For MgTiO3 (R-3), the aim is a maximum zone-centre phonon frequency without LO shift of 720.6 cm⁻¹ within 2.0 cm⁻¹. The pressure is varied, and each setting is calculated with PBEsol in VASP 6.6.1. The calculations are restricted to the following settings: 0, 2.5, 5 and 10 GPa.

We begin at 2.5 GPa, which yields 711.5 cm⁻¹. Because the value lies below the target and the direction is not yet known, we add a run at 5 GPa. It yields 721.8 cm⁻¹. The search is therefore complete after two runs. For reference, interpolation between the runs gives about 4.71 GPa as the setting for exactly 720.6 cm⁻¹.